## Choosing one of the crystals that contain lead by its density of states near the Fermi level

Among 14 crystals that contain lead, I searched for the one whose density of states near the Fermi level is 0.59 states/eV per atom, with a tolerance of 0.02 states/eV per atom. I calculated the density of states near the Fermi level for each candidate in turn using TPSS in VASP 6.6.1. All structures were taken from an earlier relaxation with PBE.

For every candidate the mean atomic mass was known beforehand, as shown in the table.

```
candidate,structure,mean atomic mass (u)
Al2GePbC,P3m1,69.16
PbBi,WC type,208.09
NbRuPb2O6,P4/mmm,70.44
HfNiPb5,P4/mmm,181.88
TiRuPb2O6,P4/mmm,65.93
PbBi,CsCl type,208.09
TiMnPb2O6,P4/mmm,61.32
SnPb,I-4m2,162.95
PbBi,C2/m,208.09
GaPbO2,P6_3/mmc,77.23
SiSn2Pb,R3m,118.18
BaRu2PbO6,Imm2,64.27
ZnPbTe2,R-3m,131.94
GePb,I-4m2,139.91
```

Among crystals that contain lead, a higher mean atomic mass mostly goes with a higher density of states near the Fermi level, according to earlier results. This helped me decide which candidate to try. I began the search with GaPbO2 and obtained 0.45 states/eV per atom. Since the result was below the target, I moved to a higher mean atomic mass and tried SiSn2Pb (118.18 u), which gave 0.17 states/eV per atom. The result for SiSn2Pb moved away from the target, against the rule of thumb, so the mean atomic mass is clearly not all that matters. I continued the search anyway. Because the result was too low, I looked for a higher mean atomic mass and chose PbBi (CsCl type) at 208.09 u. I got 0.62 states/eV per atom. This was too high, so I chose a crystal with a lower mean atomic mass next: HfNiPb5, whose mean atomic mass is 181.88 u. It gave 0.65 states/eV per atom. For HfNiPb5, the value went in the wrong direction, which shows that the mean atomic mass alone does not decide the result. I kept on with the search. Because the result was too high, I looked for a lower mean atomic mass and chose SnPb at 162.95 u. I got 0.58 states/eV per atom. This crystal matches the target of 0.59 states/eV per atom within the tolerance, which ended my search.